### Biaxial strain in the (001) plane needed for a given volume per atom in Cr7MoN8 (Cm)

Target: a volume per atom of 8.434 Å³ ± 0.010 Å³ for Cr7MoN8 (Cm). Setting varied: biaxial strain in the (001) plane. Method: MACE-MPA-0, run in MACE 0.3.16. Only the settings -0.75, 0, +0.75 and +1.5 % are available for runs.

The search starts at +0.75 %, which gives 8.552 Å³. The result so far is too high. As stretching a crystal usually gives it more volume, the search moves to -0.75 %, which yields 8.430 Å³. This meets the target: -0.75 % gives 8.430 Å³, after two runs. For exactly 8.434 Å³, interpolation between runs gives about -0.701 %.